### Which of the crystals of space group I-4m2 that contain sulfur has the wanted Debye temperature

We searched 10 crystals of space group I-4m2 that contain sulfur for one with a Debye temperature of 164 K, within 9 K, computing the Debye temperature of each candidate in turn with PET-OMat-S in UPET 0.3.1.

The mean nearest-neighbour distance of every candidate is available from earlier calculations and is collected here.

| candidate | mean nearest-neighbour distance (Å) |
|---|---|
| Mg5TeS4 | 2.512 |
| Zn3TeS2 | 2.435 |
| Hg5Se3S2 | 2.653 |
| KLiMnS2 | 2.646 |
| Ti4CS | 2.151 |
| Zn5TeS4 | 2.404 |
| Hg3SeS2 | 2.623 |
| MgZn2Se2S | 2.453 |
| Be4CdSe3S2 | 2.234 |
| Be2Cd3TeS4 | 2.374 |

In earlier results for crystals of space group I-4m2 that contain sulfur, the Debye temperature was mostly lower where the mean nearest-neighbour distance was larger. The search uses this as a guide. For Zn5TeS4, the first candidate, the Debye temperature is 305 K. Since the result is too high, we chose Hg5Se3S2, whose mean nearest-neighbour distance is larger at 2.653 Å, and obtained 155 K. With this the target of 164 K is met within the tolerance, and this crystal is the answer.